The question here is which of 11 crystals that contain aluminium has a maximum zone-centre phonon frequency without LO shift of 746 cm⁻¹, within 10 cm⁻¹. The maximum zone-centre phonon frequency without LO shift is calculated with PBEsol in the unnamed code, one candidate at a time. Below we list the mean atomic mass of all candidates, which is already known.

```
candidate            mean atomic mass (u)
Sc4Al3N7 (C2/m)                        26
YAlN2 (P4/mmm)                         36
Al3NiCu2 (P-3m1)                       44
ZrAlNi2 (P6_3/mmc)                     59
AlGa2AsP2 (Imm2)                       51
SrAl2Ga2 (P-3m1)                       56
Al3CoNiCu (Cmcm)                       44
TiNbAl2 (I-4m2)                        49
TiAl2W5 (P-4m2)                       128
Al4Co3Ni2Ru3 (P2/m)                    59
Al2CuPt3 (P4/mmm)                     117
```

The choice is guided by a trend seen in earlier results for crystals that contain aluminium: a higher mean atomic mass mostly comes with a lower maximum zone-centre phonon frequency without LO shift.

1. For SrAl2Ga2, the first candidate, the result is 260 cm⁻¹.
2. Since the result is too low, we move to YAlN2, whose mean atomic mass of 36 u is lower. Its result is 609 cm⁻¹.
3. The last two results, taken along a straight line, point to a mean atomic mass of about 28 u. Among those left, Sc4Al3N7 with 26 u is nearest, and it gives 744 cm⁻¹.

This crystal is the one we were looking for, found after three runs.